For MgIn2 (I4/mmm), the strain along [110] under uniaxial stress giving a volume per atom of 24.96 Å³, to within 0.01 Å³, was sought through a series of calculations with MACE-MPA-0 in MACE 0.3.16. The runs were restricted to the following settings: 0, +1.5, +3 and +4.5 %.

Starting at 0 %, the calculation returned 24.67 Å³. The result up to this point was too low. Because stretching a crystal usually gives it more volume, the setting was changed to +1.5 %. This gave 24.76 Å³.

The straight line through the two most recent results crossed the target near +4.8 %. At +4.5 %, the nearest available setting, the result was 24.96 Å³. With this value inside the tolerance, the search was complete after three runs.